### Films with (010) faces: locating a crystal with a prescribed density of states near the Fermi level

From 12 films with (010) faces, a crystal with a density of states near the Fermi level of 0.407 states/eV per atom, within 0.040 states/eV per atom, was sought. Each candidate was calculated individually with PBEsol in GPAW 26.7.0. Values of the mean nearest-neighbour distance from earlier calculations are given for all candidates in the table that follows.

```
candidate       crystal structure                     film  mean nearest-neighbour distance (Å)
Ta4WC5(010)                  Immm                    6.6 Å                                2.135
PtIrSiGe(010)              Pmn2_1                   11.0 Å                                2.443
Ca2In(010)                   Pnma                    5.3 Å                                3.231
AlCuAg2(010)                   Cm                    8.9 Å                                2.540
TaNb(010)                    Cmmm                    4.6 Å                                2.674
Ti5Al2Ge8(010)                  –  11 Å, Al at the surface                                2.588
PtIr(010)                    Pmmn                    7.7 Å                                2.652
TiTaSi4(010)                 Amm2                    3.5 Å                                2.476
TiPtSi2(010)               Pmn2_1                    5.5 Å                                2.489
CoCuSi2(010)               Pmc2_1                   17.0 Å                                2.290
VW(010)                      Cmmm                    8.8 Å                                2.606
WMo2C3(010)                    Cm                    7.2 Å                                2.103
```

The choice was guided by earlier results for films with (010) faces, in which a larger mean nearest-neighbour distance mostly went with a higher density of states near the Fermi level.

The initial candidate, TaNb(010), gave a density of states near the Fermi level of 1.343 states/eV per atom. The next candidate, WMo2C3(010), was chosen for its smaller mean nearest-neighbour distance of 2.103 Å, because the previous value was too high. It gave 0.447 states/eV per atom. This crystal met the requirement, and the search ended after two runs.